We search 11 crystals of space group R-3 that contain oxygen for one with a density of 6.510 g/cm³, within 0.100 g/cm³, and calculate each candidate in turn with LDA in Quantum ESPRESSO.

Below, each candidate comes with its known mean atomic mass.

```
candidate  mean atomic mass (u)
AlGaO3                       29
MgGeO3                       29
Ba3CaO8                      48
CaMg3O8                      20
CdTiO3                       42
La2AlInO6                    52
CaBe3O8                      16
Al2O3                        20
CaCdC2O6                     27
La2GaInO6                    56
La2AlGaO6                    47
```

Among crystals of space group R-3 that contain oxygen, a higher mean atomic mass mostly goes with a higher density, according to earlier results. This guides which candidate we try.

1. For AlGaO3, the first candidate, we get 5.397 g/cm³.
2. The result is too low. Next comes La2AlGaO6, whose mean atomic mass is higher at 47 u, and it yields 7.129 g/cm³.
3. From the last two points, a straight line gave about 41 u for the mean atomic mass at the target. CdTiO3, with 42 u, was nearest among those left and gave 6.091 g/cm³.

No untried candidate lies in the range the search now points to. The results and the search rule call for a mean atomic mass between 42 u and 47 u. The closest we get is 6.091 g/cm³, for CdTiO3, so the search ends without a match.